**Finding the biaxial strain in the (001) plane at which K2SiF6 (Fm-3m) reaches a given volume per atom**

I looked for the biaxial strain in the (001) plane at which the volume per atom of K2SiF6 (Fm-3m) comes to 14.063 Å³, within 0.020 Å³, using r2SCAN+D3(BJ) in GPAW. The available settings for runs are 0, +0.75, +1.5 and +2.25 %, and no others.

The first setting is +1.5 %. The result is 14.156 Å³.

The value so far is too high. Since stretching a crystal usually gives it more volume, the next run was +0.75 %, which gave 14.060 Å³. The result is within the tolerance. The search is finished after two runs.